# Control of the lattice parameter b of GeSeS (single layer) through the share of S replaced by Te

Using r2SCAN in the unnamed plane-wave code, we searched for the share of S replaced by Te at which GeSeS (single layer) has a lattice parameter b of 6.4986 Å, within 0.0100 Å. Only 0, 25, 50, 75 and 100 % are available as settings for the runs.

At 25 %, the result is 6.1224 Å. The value falls short of the target. A second run at 0 % gives 6.0706 Å. Since the result moved away from the target, we tried 50 % instead. It gives 6.1862 Å. The value moved toward the target but did not reach it. The next run, at 100 %, gives 6.5304 Å. The results at 50 % and 100 % bracket the target. A run at 75 %, between them, gives 6.4970 Å. This meets the target within the tolerance. The search required five runs.